Crystals of space group Imma: selection of a crystal with a given degree of spin polarisation near the Fermi level

A crystal with a degree of spin polarisation near the Fermi level of 49 %, within a tolerance of 2 %, is sought among 8 crystals of space group Imma. Calculations are performed one crystal at a time, with r2SCAN in VASP 6.6.1.

The candidates and their previously known mean atomic masses are as follows.

| candidate | mean atomic mass (u) |
|---|---|
| NbCoCu | 71.80 |
| NiBiO3 | 63.13 |
| YFeCo | 67.89 |
| MnRu | 78.00 |
| ScFeCo | 53.24 |
| AlCuRu | 63.87 |
| ZrFeCo | 68.67 |
| SrRuO3 | 47.34 |

In earlier results for crystals of space group Imma, the mean atomic mass and the degree of spin polarisation near the Fermi level mostly move in opposite directions: a higher mean atomic mass goes with a lower degree of spin polarisation near the Fermi level. This trend is used in selecting the next candidate.

AlCuRu was calculated first and yielded 28 %.

To bring the value up, the next pick had a lower mean atomic mass. It was ScFeCo, whose mean atomic mass was 53.24 u, and the result was 33 %.

As the last result is too low, SrRuO3, with a lower mean atomic mass (47.34 u), was calculated next and gave 99 %.

The range from 47.34 u to 53.24 u is indicated for the mean atomic mass of the wanted crystal by the results so far and by the rule used to guide the search. No untried candidate is found in that range, so the search is closed without a result. The closest value obtained was that of ScFeCo, 33 %.